Here the target is a volume per atom of 10.48 Å³ for LaLuAl2O6 (R32), within 0.01 Å³, and the quantity we vary is the strain along [0001] under uniaxial stress. Calculations are done with MACE-MPA-0+D3(BJ) in MACE. Keep in mind that calculations are available only at -1, 0, +1 and +2 %, so the answer has to be one of these settings.

A first run at +2 % gives 10.55 Å³. So far the result is too high. Recall that stretching a crystal usually gives it more volume. Following that, we try +1 % next and obtain 10.48 Å³. This meets the target of 10.48 Å³ within the tolerance, so no further runs are needed.